Matching a wanted minimum direct gap across crystals that contain selenium

Which of 12 crystals that contain selenium has a minimum direct gap of 0.98 eV within 0.05 eV? Minimum direct gap is calculated one candidate at a time with HSE06 in PySCF 2.15.1. Prior structure relaxation: PBE.

Candidates and their known mean atomic mass:

```
candidate         mean atomic mass (u)
Pb2TeSe (R-3m)                     155
In2SeS (Pmn2_1)                     85
Cd2TeSe (P-4m2)                    108
AlCuSe2 (I-42d)                     62
TlBiSeS (C2/m)                     131
Hg2Pb2Te3Se (Cm)                   160
ZnCdSe2 (Pmc2_1)                    84
GeSeS (Cc)                          61
Pb2SeS (R-3m)                      131
In2CdTe2Se2 (C2)                   108
SnPb2SeS2 (P3m1)                   113
Cd2SeS (P3m1)                       84
```

In earlier results for crystals that contain selenium, mean atomic masses and minimum direct gaps mostly move in opposite directions: a higher mean atomic mass usually means a smaller minimum direct gap. This guides the choice. In2CdTe2Se2 first. Its minimum direct gap comes out as 1.27 eV. Above the target, so a higher mean atomic mass is tried next. Pb2SeS, at 131 u, gives 0.93 eV. Close enough to 0.98 eV, so this is the crystal sought.